## Target band gap in crystals of space group C2: a candidate search

The question is which of 12 crystals of space group C2 has a band gap of 2.585 eV, within 0.200 eV. The band gap is calculated for one candidate at a time with PBE in VASP. Structural relaxation was done separately with PBEsol, and the relaxed structures were used as input.

Values of mean atomic mass are known in advance for all candidates and are shown below.

| candidate | mean atomic mass (u) |
|---|---|
| TiSi3O8 | 22 |
| Si3CO8 | 19 |
| Si2SnO6 | 30 |
| ZrSi2O6 | 27 |
| FePdSnPb3 | 150 |
| Mg2Ag4SiGeTe8 | 100 |
| HfTiN2 | 64 |
| InAu4Sn | 170 |
| Cu5Au3O4 | 81 |
| LaYAg2W4O16 | 60 |
| Ti2FeSeS2 | 49 |
| TiTaSi2Ge2 | 72 |

The choice was guided by a trend seen in earlier results for crystals of space group C2: a higher mean atomic mass mostly comes with a smaller band gap.

1. The search begins with Ti2FeSeS2. Its band gap comes out as 0.000 eV.
2. The value is too low. A candidate with a lower mean atomic mass, Si3CO8 at 19 u, was calculated next and yields 5.947 eV.
3. Taking the last two results as a straight line, the target corresponds to a mean atomic mass of roughly 36 u. Si2SnO6 (30 u) is the nearest remaining candidate, and 3.407 eV is obtained for it.

No crystal meeting the criterion was identified in three runs. The required mean atomic mass is estimated to lie between 30 u and 49 u, judging from the results obtained and the rule followed in the search. None of the candidates not yet computed has a value in that range. The best result was recorded for Si2SnO6: 3.407 eV.